**Setting the volume per atom of Rb2O (antifluorite) by varying the pressure**

For Rb2O (antifluorite), the pressure giving a volume per atom of 24.1 Å³ (within 0.1 Å³) is determined by a series of r2SCAN runs in the unnamed code. Calculations are available for 0, 0.5, 1, 1.5 and 2 GPa only.

Starting at 0.5 GPa, a value of 25.2 Å³ is obtained.

The result is too high, and pressure lowers the volume per atom. The next setting is therefore 1.5 GPa, for which 24.4 Å³ is obtained.

Linear estimation from the last two results gives about 1.87 GPa. At 2 GPa, the nearest setting available, 24.1 Å³ is obtained.

This is within the tolerance, and the search is ended.